## The substitution energy across gold-doped crystals: looking for a given value

Among 9 gold-doped crystals, one with a substitution energy of 2.46 eV is wanted. Results within 0.10 eV count as a match. The substitution energy comes from r2SCAN calculations in VASP, done for one candidate after another. We begin with known values. The following table gives the distance to the site's neighbours of each candidate from earlier calculations.

| candidate | crystal structure | defect | mean distance to neighbours (Å) |
|---|---|---|---|
| WSi2 | I4/mmm | Au-doped, cell of 27 atoms | 2.669 |
| HfZn2 | cubic Laves | Au-doped, cell of 24 atoms | 2.626 |
| Mg3CuO4 | Pm-3m | Au-doped, cell of 32 atoms | 2.255 |
| Ta2Si | I4/mcm | Au-doped, cell of 24 atoms | 2.680 |
| InCu2Ag3 | P-6m2 | Au-doped, cell of 24 atoms | 2.918 |
| Y3Pd4 | R-3 | Au-doped, cell of 28 atoms | 2.980 |
| Cd6Se5S | R3 | Au-doped, cell of 24 atoms | 2.582 |
| Al3Cu2 | P-3m1 | Au-doped, cell of 30 atoms | 2.697 |
| Zr2Rh | I4/mcm | Au-doped, cell of 24 atoms | 2.857 |

Earlier results for gold-doped crystals show a trend. Those with a larger distance to the site's neighbours mostly have a lower substitution energy. We use this to guide the choice.

I started with Au-doped Y3Pd4. The calculation gives 0.13 eV. This is too low. The next choice is Au-doped Zr2Rh, which has a smaller distance to the site's neighbours of 2.857 Å. Its result is 0.44 eV. The last result is below the target. So I looked for a smaller distance to the site's neighbours. Au-doped Al3Cu2 has a distance to the site's neighbours of 2.697 Å and gives −0.26 eV. The result for Au-doped Al3Cu2 moved away from the target, against the rule of thumb. So the distance to the site's neighbours is not all that counts. The search continues. Since the value is too low, the search moves to a smaller distance to the site's neighbours. The next candidate is Au-doped Cd6Se5S, with 2.582 Å. It gives 2.45 eV. The result lies within the tolerance. This crystal is the answer, found after four runs.